Matching the mean nearest-neighbour distance of BaCeNCl3 (Ima2) to a target by changing the biaxial strain in the (001) plane

Calculations with PBE in VASP are used to find at which biaxial strain in the (001) plane the mean nearest-neighbour distance of BaCeNCl3 (Ima2) comes to 2.684 Å, within 0.001 Å. Only the settings 0, +1.2, +2.4 and +3.6 % can be used.

At +2.4 %, the first run gives 2.691 Å.

The last result is too high, and stretching a crystal usually moves its atoms apart. The next setting is +1.2 %. It yields 2.684 Å.

This value is within the tolerance of the target. The search took two runs in total.